Target: a band gap of 1.72 eV for GaSe (single layer), to within 0.04 eV, by varying the biaxial strain in its plane. Calculations were done with LDA in FLEUR. The geometries used here come from an earlier relaxation with PBEsol. Calculations can only be run at the following settings: -1.2, 0, +1.2 and +2.4 %.

A first calculation at 0 % yields 1.99 eV. The value is above the target. With only one point the direction is unclear, so a second run at +1.2 % was made, giving 1.71 eV. That is within the tolerance of the target, so the search stops here.